Finding a change in volume per atom match among antimony-doped crystals that contain germanium

Which of 11 antimony-doped crystals that contain germanium has a change in volume per atom of 1.319 %, within 0.100 %? Candidates are calculated one by one with r2SCAN in VASP. For each candidate, distance to the site's neighbours is already known from earlier calculations:

```
candidate     crystal structure                      defect  mean distance to neighbours (Å)
GeBi2O5                  Cmc2_1  Sb-doped, cell of 32 atoms                             1.98
Mg4Si2GeSnN8                 P1  Sb-doped, cell of 32 atoms                             2.08
Si3Ge2                     R-3m  Sb-doped, cell of 30 atoms                             2.60
Si2Ge                        Pm  Sb-doped, cell of 24 atoms                             2.59
Si3Ge6SnPb2                P31m  Sb-doped, cell of 36 atoms                             2.63
Si4Ge3Sn                     Cm  Sb-doped, cell of 32 atoms                             2.61
Li2GePbS4                 I-42m  Sb-doped, cell of 32 atoms                             2.46
ZrHfGe2O8                   I-4  Sb-doped, cell of 24 atoms                             2.00
Si7Ge                      R-3m  Sb-doped, cell of 32 atoms                             2.69
SiGeSnN4                   Imma  Sb-doped, cell of 28 atoms                             2.10
Si3Ge3C2                   P3m1  Sb-doped, cell of 32 atoms                             2.49
```

The choice follows a trend seen before in antimony-doped crystals that contain germanium. A larger distance to the site's neighbours there mostly means a smaller change in volume per atom.

The first crystal calculated is Sb-doped Si3Ge6SnPb2, with a change in volume per atom of 0.075 %. Result too low. Next candidate Sb-doped Si3Ge3C2, distance to the site's neighbours 2.49 Å, smaller than before. Result 2.236 %. Line through the last two results: distance to the site's neighbours ≈ 2.55 Å. Nearest candidate left is Sb-doped Si2Ge at 2.59 Å. It gives 2.111 %. This is too high, so a crystal with a larger distance to the site's neighbours comes next: Sb-doped Si4Ge3Sn, whose distance to the site's neighbours is 2.61 Å. It gives 0.153 %. This lies below the target. A crystal with a smaller distance to the site's neighbours is tried next: Sb-doped Si3Ge2, at 2.60 Å. The result is 1.466 %. After five runs, the search stops here. The trend in the results and the search rule place the wanted distance to the site's neighbours between 2.60 Å and 2.61 Å, and no untried crystal has a value there. The nearest was Sb-doped Si3Ge2's, at 1.466 %.